# Biaxial strain in the (001) plane required for a given volume per atom in AlN (rock salt)

Target: volume per atom of AlN (rock salt) equal to 8.17 Å³, within 0.02 Å³. The biaxial strain in the (001) plane needed is found from PBE calculations in Quantum ESPRESSO 7.5. Calculations can be carried out at -3, -2, -1 and 0 % and at no other settings.

The search begins at 0 %, which gives 8.47 Å³.

Result so far: too high. It is known that stretching a crystal usually gives it more volume. Accordingly, -2 % was run next and gave 8.27 Å³.

By a straight line through the two latest results, the target lies at about -3.0 %. The run at -3 %, nearest to it, gives 8.17 Å³.

This falls within the tolerance, so no further settings were tried.